We wanted to find the biaxial strain in the (001) plane at which MgS (rock salt) had a basal-plane lattice thermal conductivity at 300 K of 8 W/(m K), give or take 1 W/(m K). For that we ran PET-OMAD-S in UPET. Only the settings -3, -1.5, +1.5 and +3 % are admissible for the calculations.

We started at −3 % and got 28 W/(m K). That first run, at the outermost setting, gave a value that was too high. Nothing lay past it, so we went the other way to +1.5 %, and the result was 12 W/(m K). The linear estimate from the last two runs put the target at about +2.6 %, so we went to +3 %, the nearest available setting. That gave 8 W/(m K). That met the target. At +3 % we had 8 W/(m K), close enough to 8 W/(m K), after three runs.